## Searching crystals that contain boron for a crystal with a target mean nearest-neighbour distance

Goal: a mean nearest-neighbour distance of 2.2284 Å (tolerance 0.0300 Å) among 12 crystals that contain boron. Method: PET-OMat-S+D3(BJ) in UPET, one candidate per run.

The candidates and their known mean atomic mass are as follows.

```
candidate    structure  mean atomic mass (u)
AlB3PN3           Pmm2                  16.6
Al5B2P7           Imm2                  26.7
Ga3BSbAs3           Cm                  70.8
LiGeBS4            I-4                  31.2
RbBe2BO3F2         R32                  22.3
B3Sb2As           Imm2                  58.5
Ga4B3P7             Cm                  37.7
Ga2B2Sb2AsP         Pm                  63.8
BP            wurtzite                  20.9
B2SbP            P-4m2                  43.6
In2BAs2P         I-4m2                  70.2
AlB5PN5             Cm                  15.2
```

To choose among the candidates, I rely on earlier results for crystals that contain boron, which show that those with a higher mean atomic mass mostly have a larger mean nearest-neighbour distance.

Starting candidate: Ga4B3P7, result 2.0929 Å.

To bring the value up, I picked B2SbP, with a higher mean atomic mass (43.6 u), and got 2.0594 Å.

For B2SbP the value moved the wrong way, so the mean atomic mass is only a rough guide. The search continued. Since the value falls short of the target, I took B3Sb2As, whose mean atomic mass is higher at 58.5 u. The result was 2.1324 Å.

The result is below the target. Next came Ga2B2Sb2AsP, with a higher mean atomic mass of 63.8 u, which gave 2.2195 Å.

That matches the target of 2.2284 Å within the tolerance, so this is the crystal I was after.